Matching a wanted density within a set of crystals of two elements

Calculations with PBEsol in VASP 6.6.1 were made one candidate at a time to find which of 9 crystals of two elements had a density of 9.390 g/cm³, with a tolerance of 0.300 g/cm³.

The mean atomic mass of each candidate was already known and is listed in the following table.

```json
[
  {"candidate": "Nb3As", "structure": "Pm-3n", "mean atomic mass (u)": 88},
  {"candidate": "Ti3Cu4", "structure": "I4/mmm", "mean atomic mass (u)": 57},
  {"candidate": "SrCd4", "structure": "I4/mmm", "mean atomic mass (u)": 107},
  {"candidate": "Pt3Ir", "structure": "P-6m2", "mean atomic mass (u)": 194},
  {"candidate": "BaGa5", "structure": "P6/mmm", "mean atomic mass (u)": 81},
  {"candidate": "LuTe", "structure": "WC type", "mean atomic mass (u)": 151},
  {"candidate": "Li3Ag2", "structure": "P4/mmm", "mean atomic mass (u)": 47},
  {"candidate": "PtBi", "structure": "NiAs type", "mean atomic mass (u)": 202},
  {"candidate": "AgSb2", "structure": "P2_1/c", "mean atomic mass (u)": 117}
]
```

In choosing among the candidates, use was made of earlier results for crystals of two elements: those with a higher mean atomic mass had mostly shown a higher density.

The search began with Nb3As, which gave 8.957 g/cm³.

As the value was below the target, SrCd4 was calculated next, having a higher mean atomic mass, 107 u. It gave 6.889 g/cm³.

Against expectation, the result for SrCd4 lay further from the target, showing that the mean atomic mass was not all that counted. Further candidates followed. Since the result was too low, the search moved to LuTe, a crystal with a higher mean atomic mass of 151 u. Its value was 9.430 g/cm³.

After three runs, LuTe was found to meet the target, with 9.430 g/cm³.